Search over the share of Nb replaced by W for a target mean nearest-neighbour distance of Nb (bcc)

The aim was to find the share of Nb replaced by W at which the mean nearest-neighbour distance of Nb (bcc) reached 2.7857 Å within 0.0050 Å. This was determined from PBEsol calculations in Quantum ESPRESSO. The grid of settings comprised 0, 25, 50, 75 and 100 % only.

The first run, at 25 %, gave 2.7991 Å. Since the value was above the target and one run gave no indication of direction, a second calculation was performed at 75 %, yielding 2.7507 Å.

According to a linear estimate based on the last two runs, the target lay at about 39 %. The next run was therefore made at 50 %, giving 2.7748 Å. No available setting reproduced the target of 2.7857 Å within the tolerance. It lay between the results for the neighbouring settings 25 % and 50 %. The better of these was 50 %, with 2.7748 Å, and a straight line through both results crossed the target at approximately 39 %.